Our target is a shear modulus of 30 GPa, with a tolerance of 3 GPa, somewhere among 11 crystals of space group I-42d. We calculate the candidates one by one with MACE-MPA-0 in MACE.

For each candidate, the volume per atom is already available from earlier calculations. The values are as follows.

| candidate | volume per atom (Å³) |
|---|---|
| CdSnAs2 | 29.38 |
| Ga2SiS | 21.89 |
| SiO2 | 15.80 |
| SnO2 | 22.94 |
| B2SeC | 10.24 |
| LiGaSe2 | 24.19 |
| MgCdS2 | 24.61 |
| LiCuH2 | 8.72 |
| Ga2GeS | 22.79 |
| MgGeN2 | 12.16 |
| MgCl2 | 33.54 |

Among crystals of space group I-42d, a larger volume per atom has mostly gone with a lower shear modulus in earlier results, and the search uses this to choose the next candidate.

The search begins with MgCdS2, whose shear modulus is 16 GPa. That is too low, so the next candidate has a smaller volume per atom: Ga2GeS, with 22.79 Å³. It gives 23 GPa. A straight line through the last two results puts the target at a volume per atom of about 20.97 Å³. Of the candidates left, Ga2SiS comes nearest (21.89 Å³), and it gives 27 GPa. That settles it after three runs: this crystal is the one we were looking for.